Calculations with r2SCAN+D3(BJ) in the unnamed plane-wave code serve to find the biaxial strain in the (0001) plane that brings the mean nearest-neighbour distance of SrBiAsO6 (P312) to 1.948 Å, to within 0.002 Å. Calculations are available only at -2.4, -1.2, 0, +1.2 and +2.4 %, so the answer must be chosen from these settings.

A first calculation at −2.4 % yields 1.937 Å. It is known that stretching a crystal usually moves its atoms apart. The present value is too low, so the search moves to −1.2 % and obtains 1.945 Å. Moving on in the same direction to +1.2 % gives 1.961 Å, since the previous step had not gone far enough. Between −1.2 % and +1.2 % the value passes the target, so the search continues at 0 %, which gives 1.953 Å. Between the neighbouring settings −1.2 % and 0 % the result crosses 1.948 Å, but no available setting lands within the tolerance. The closest is −1.2 %, at 1.945 Å. A linear estimate puts the crossing at about −0.8 %.